This search uses HSE06 in the unnamed code to find out at which share of N replaced by As the density of BN (zinc blende) comes to 5.262 g/cm³, within 0.040 g/cm³. For this, the options are 0, 25, 50, 75 and 100 %, with nothing outside that list.

The first run, at 0 %, gives 3.544 g/cm³. Run one used an extreme setting, and its value was too low. That leaves settings on one side only, and 50 % comes next, giving 4.875 g/cm³. Drawing a straight line through the last two results puts the target near 65 %. We run the nearest available setting, 75 %, and get 5.146 g/cm³. The result moved toward the target without reaching it, so 100 % comes next. It gives 5.242 g/cm³. Close enough to 5.262 g/cm³, so no further runs are needed.